Among 11 crystals that contain tantalum, a crystal with a formation energy of −1.02 eV/atom within 0.07 eV/atom is sought. The formation energy is obtained for one candidate after another from PBEsol calculations in Quantum ESPRESSO.

Each candidate is listed below together with its known mean atomic mass.

| candidate | structure | mean atomic mass (u) |
|---|---|---|
| TaNbRu2O8 | Immm | 50 |
| TaMoO4 | P-42_1m | 57 |
| TiTaV2Si8 | C222 | 46 |
| Ta2WN3 | R32 | 98 |
| TaWN2 | Pmn2_1 | 98 |
| TaSi2 | P6/mmm | 79 |
| Ta2CuRu | P4mm | 132 |
| Ta3W2C5 | C2/m | 97 |
| Ti2TaNbN4 | R3m | 53 |
| TaNb2CN2 | Immm | 68 |
| Ta6WC7 | C2/m | 97 |

Earlier results for crystals that contain tantalum show that those with a higher mean atomic mass mostly have a higher formation energy. This guides the choice of the next candidate.

The search begins with TaMoO4. Its formation energy is calculated as −2.36 eV/atom.

Since the result falls short of the target, the next candidate should have a higher mean atomic mass. This is Ta2WN3 (98 u), which gives −1.02 eV/atom.

This crystal matches the target of −1.02 eV/atom within the tolerance. The search ends after two runs.